# Finding the biaxial strain in the (001) plane that gives Cd2SeS (P-4m2) a chosen density

The aim here is a density of 5.188 g/cm³ for Cd2SeS (P-4m2), to within 0.004 g/cm³, by adjusting the biaxial strain in the (001) plane. Each trial is a calculation with PBEsol in VASP 6.6.1. It helps to keep in mind that the calculations cover just 0, +1.5, +3 and +4.5 %, and nothing beyond these settings.

We begin at +1.5 %, which gives 5.230 g/cm³. It is known that stretching a crystal usually lowers its density. Because the result obtained so far is too high, the next run uses +3 %, and it yields 5.203 g/cm³.

If the result changed in a straight line, the target would lie at about +3.8 %. The run at +4.5 %, the nearest available setting, gives 5.186 g/cm³. The target of 5.188 g/cm³ has now been reached closely enough, and the search finishes after three runs.